Finding the biaxial strain in the (0001) plane that gives TaNbV3Mn (R3m) a target volume per atom

We look for the biaxial strain in the (0001) plane at which TaNbV3Mn (R3m) has a volume per atom of 14.938 Å³, within 0.030 Å³, using PET-MAD-S 1.6 calculations in UPET. Calculations are available only at the following settings: -2, -1, 0, +1 and +2 %.

Starting at 0 %, the run gives 14.558 Å³. So far the result is too low. It is known that stretching a crystal usually gives it more volume. The search therefore continues with +1 % and obtains 14.736 Å³. A straight line through the last two runs reaches the target at about +2.1 %. The nearest available setting is +2 %, which gives 14.933 Å³. Here the result meets the tolerance, and the search ends.